## Searching among crystals of space group Fd-3m for a target bulk modulus

The task is to find, among 14 crystals of space group Fd-3m, a crystal whose bulk modulus is 353 GPa to within 9 GPa. Candidates are computed one by one with SevenNet-l3i5 in SevenNet.

The mean nearest-neighbour distance of each candidate is known from earlier calculations and is listed below.

| candidate | mean nearest-neighbour distance (Å) |
|---|---|
| La2Zr2O7 | 2.1900 |
| CoRh | 2.6090 |
| TiVC2 | 2.1124 |
| Ge3N4 | 1.9458 |
| Sc2Ti2O7 | 1.9998 |
| Lu2Zr2O7 | 2.1449 |
| SnTe2 | 2.9859 |
| SnS2 | 2.6007 |
| La2Mn2O7 | 2.0613 |
| Cd2Ru2O7 | 2.0208 |
| Lu2Mn2O7 | 1.9924 |
| Si3N4 | 1.8165 |
| Sc2Zr2O7 | 2.1293 |
| Sc2Hf2O7 | 2.1006 |

In earlier results for crystals of space group Fd-3m, candidates with a larger mean nearest-neighbour distance have mostly had a lower bulk modulus, which points the search in a useful direction.

We calculate Sc2Zr2O7 first and obtain 159 GPa. That is too low, so next we take a crystal with a smaller mean nearest-neighbour distance: Si3N4, whose mean nearest-neighbour distance is 1.8165 Å. It gives 347 GPa. The search is therefore over: this crystal meets the requirement.